The aim is to find, among 9 crystals of space group Cm, a crystal whose band gap is 1.025 eV to within 0.070 eV. Candidates were calculated one after another using LDA in CP2K. Earlier calculations provide the formation energy for every candidate, as given in the following table.

| candidate | formation energy (eV/atom) |
|---|---|
| AlGa2In2As5 | -0.3019 |
| CoMoSe2S2 | -0.5064 |
| YScGaN3 | -1.5198 |
| BiSbTe3 | -0.0952 |
| GePbSe3 | -0.1650 |
| YAl2Ga2InN6 | -1.0683 |
| MnZnS2 | -0.7858 |
| MnZnSe2 | -0.4851 |
| Zn2CdTe2Se | -0.4632 |

The selection is guided by earlier results for crystals of space group Cm: in these, a higher formation energy mostly goes with a smaller band gap.

Starting with BiSbTe3, the result is 0.000 eV. To raise the result, a candidate with a lower formation energy is needed. MnZnS2, at -0.7858 eV/atom, gives 0.992 eV. The result falls within the tolerance, so this crystal is the one that was looked for, and the search ends after two runs.